Target: a density of 7.267 g/cm³ ± 0.010 g/cm³ for BaHg (CsCl type). Setting varied: biaxial strain in the (001) plane. Method: PET-OMat-S, run in UPET. Only the settings -1, 0, +1 and +2 % are available for runs.

A first run at 0 % yields 7.447 g/cm³. So far the value is too high, and stretching a crystal usually lowers its density. Hence the next run uses +1 %. Result: 7.354 g/cm³. The last two runs give a linear estimate of about +1.9 %. At +2 %, the nearest available setting, the result is 7.262 g/cm³. The result is close enough to 7.267 g/cm³, and the search is complete after three runs.